Calculations with PBEsol, run in the unnamed plane-wave code, are used to find the biaxial strain in the (0001) plane that gives Co2Ni2RuSi10 (R3m) a density of 5.30 g/cm³ within 0.01 g/cm³. The runs are restricted to the settings -3.6, -2.4, -1.2 and 0 %. Intermediate values cannot be computed.

At 0 %, the first calculation yields 5.22 g/cm³. As stretching a crystal usually lowers its density, and the present result is too low, the setting -2.4 % lies on the appropriate side. Its run gives 5.38 g/cm³.

A straight line through the last two runs reaches the target at about -1.2 %. The nearest setting available is -1.2 %, which gives 5.30 g/cm³. The result lies within the tolerance of the target value, so the search is complete after three runs.

The runs described above are tabulated here in chronological order.

| strain (%) | density (g/cm³) |
|---|---|
| 0 | 5.22 |
| -2.4 | 5.38 |
| -1.2 | 5.30 |